The task is to find the biaxial strain in the (0001) plane at which the volume per atom of HfSnSe4 (P-3m1) reaches 26.08 Å³, within 0.05 Å³. We answer it with rev-vdW-DF2 calculations in VASP. Here the available settings are -1, 0, +1 and +2 %, and results exist for no others.

Starting at 0 %, the result is 25.70 Å³. We know that stretching a crystal usually gives it more volume. With the value so far too low, this tells us to continue with +1 %, and that run yields 26.07 Å³. That is close enough to the target, and the search is complete after two runs.